What strain along [001] under uniaxial stress puts the mean nearest-neighbour distance of EuNb2O6 (P4/mmm) at 2.081 Å? Within 0.001 Å is good enough. We try settings one by one with SevenNet-0 in SevenNet 0.13.0. The choices are -2, -1, 0, +1 and +2 %. Those are the only settings we can run.

At 0 %, the result is 2.074 Å. That's our starting point.

The last value was too low. We know stretching a crystal usually moves its atoms apart. That tells us the side to search. +1 % is next, and it gives 2.080 Å.

That is close enough to 2.081 Å. The search is done after two runs.